The aim is to find, among 12 phosphorus-doped crystals, a crystal with a substitution energy of 3.998 eV, to within 0.200 eV. Each candidate is calculated in turn with SevenNet-l3i5 in SevenNet 0.13.0. I start from the changes in volume per atom of the candidates, which earlier calculations provide:

| candidate | crystal structure | defect | change in volume (%) |
|---|---|---|---|
| In2CdO4 | spinel | P-doped, cell of 28 atoms | 3.36 |
| ZnGeO3 | Pnma | P-doped, cell of 40 atoms | 3.73 |
| MgZn7O8 | P3m1 | P-doped, cell of 48 atoms | 2.17 |
| SrCaO2 | R-3m | P-doped, cell of 28 atoms | 4.94 |
| GeSn3O8 | Immm | P-doped, cell of 24 atoms | 6.56 |
| Mg2SeS | P3m1 | P-doped, cell of 32 atoms | -0.07 |
| Ta3CN2 | Cm | P-doped, cell of 36 atoms | 2.55 |
| CoSbS | P2_13 | P-doped, cell of 48 atoms | -0.27 |
| ZnCdAs4 | F222 | P-doped, cell of 24 atoms | -0.88 |
| NaS | P6_3/mmc | P-doped, +1% biaxial strain in the (0001) plane, cell of 32 atoms | 0.95 |
| CuPb2TeO6 | I4/m | P-doped, cell of 50 atoms | 4.06 |
| Cd2SeS | P3m1 | P-doped, cell of 36 atoms | 0.42 |

Earlier results for phosphorus-doped crystals show that those with a larger change in volume per atom mostly have a higher substitution energy. I use this to guide the choice.

1. I start with P-doped ZnGeO3, which gives 4.609 eV.
2. That is too high, so I turn to a crystal with a smaller change in volume per atom: P-doped In2CdO4, at 3.36 %. It gives 3.888 eV.

This is the crystal I was looking for, so the search ends here.